## Searching among crystals that contain niobium for a prescribed Debye temperature

To identify, among 12 crystals that contain niobium, a crystal with a Debye temperature of 751.4 K to within 20.0 K, rev-vdW-DF2 calculations in CP2K are carried out for one candidate after another. Each candidate's mean atomic mass is known from the outset and appears in the table that follows.

| candidate | structure | mean atomic mass (u) |
|---|---|---|
| TiNbN2 | P4/mmm | 42 |
| NbN | rock salt | 53 |
| NbAs | I4_1md | 84 |
| NbN | I4_1md | 53 |
| TiNbCN | P4/mmm | 42 |
| TaNbN | P4/nmm | 96 |
| NbN | WC type | 53 |
| NbP | I4_1md | 62 |
| Ta3Nb | Fm-3m | 159 |
| TaNbW2 | F-43m | 160 |
| HfNbC2 | P4/mmm | 74 |
| NbB2 | P6/mmm | 38 |

Earlier results for crystals that contain niobium show that those with a higher mean atomic mass mostly have a lower Debye temperature, and this guides the choice of candidate. The first candidate is Ta3Nb, whose Debye temperature comes out at 258.9 K. As the result falls short of the target, the next candidate should have a lower mean atomic mass. NbP, with 62 u, yields 543.1 K. Being too low, the result points towards a lower mean atomic mass. The choice falls on NbB2 (38 u), which gives 847.8 K. As the result exceeds the target, the next candidate should have a higher mean atomic mass. NbN (rock salt), with 53 u, yields 593.2 K. To raise the result, a candidate with a lower mean atomic mass is needed, and TiNbN2 (42 u) is calculated next, giving 747.5 K. As the value lies within the tolerance of the target, this crystal is the one sought, found after five runs.